Which of 14 crystals of space group P4/nmm has an effective electron mass of 0.312 mₑ, within 0.010 mₑ? To answer this, the effective electron mass was calculated for one candidate at a time with PBEsol in GPAW.

Each candidate's minimum direct gap has been obtained in earlier calculations. The values are summarised in the following table.

```
candidate    minimum direct gap (eV)
CsKS                            2.38
BaBrF                           4.69
SrCdSbF                         0.73
CsKInAgCl6                      0.75
Na2InH4ClO4                     3.41
NaMgSb                          1.14
KMgP                            1.81
SrAgTeF                         1.32
SrCdAsF                         0.91
Na2InH4O4F                      3.21
KTiBiO4                         2.50
NaCaAs                          1.24
RbNaO                           0.97
RbLiS                           2.93
```

In earlier results for crystals of space group P4/nmm, a larger minimum direct gap usually came with a larger effective electron mass. Candidates were selected with this in mind. First in line is SrCdAsF, yielding 0.160 mₑ. Below target. Next is KMgP, chosen for its larger minimum direct gap (1.81 eV), with the result 0.201 mₑ. From a straight line through the two most recent results, the target corresponds to a minimum direct gap of roughly 4.25 eV. The nearest remaining candidate, BaBrF (4.69 eV), gives 0.503 mₑ. Next, RbLiS is chosen, since its minimum direct gap of 2.93 eV lies nearest to 2.87 eV, where a straight line through the last two results meets the target. It gives 0.313 mₑ. This crystal is therefore the one sought, and the search ends here.